Here it is shown how the biaxial strain in the (0001) plane can be found at which the density of YbMg2Bi2 (P-3m1) equals 6.89 g/cm³ to within 0.02 g/cm³. Each run is a calculation with PBE in VASP. The choice of settings is limited, since a run can be set up only at -2.4, -1.2, 0, +1.2 and +2.4 %.

To begin with, a calculation is made at 0 %. It gives 7.05 g/cm³. So far the result is too high. It is known that stretching a crystal usually lowers its density. Accordingly, +2.4 % is tried next, and 6.83 g/cm³ is obtained. A straight line through the last two runs reaches the target at about +1.7 %. The nearest setting available is +1.2 %, where 6.93 g/cm³ is obtained. The search ends here without success. Between +1.2 % and +2.4 % there is no further setting, and the target of 6.89 g/cm³ is passed somewhere between their results, yet both lie outside the tolerance. +1.2 % gives the nearest value, 6.93 g/cm³. Interpolating linearly, about +1.7 % would be needed.